We want the pressure at which TaGaCu4O8 (I-4m2) has a density of states near the Fermi level of 0.664 states/eV per atom, within 0.004 states/eV per atom. To find it, runs are made with PBE in SIESTA. The crystal structures had been relaxed beforehand with another method, PBEsol. Only the settings 0, 2, 4, 6 and 8 GPa are available for calculation.

We begin at 0 GPa, which gives 0.603 states/eV per atom.

With the first run already at an end of the range and its value too low, there was just one direction left to go. Moving that way to 4 GPa gave 0.642 states/eV per atom.

A straight line through the last two runs reaches the target at about 6.3 GPa. The nearest available setting is 6 GPa, which gives 0.665 states/eV per atom.

Since this is close enough to 0.664 states/eV per atom, the search ends at this point.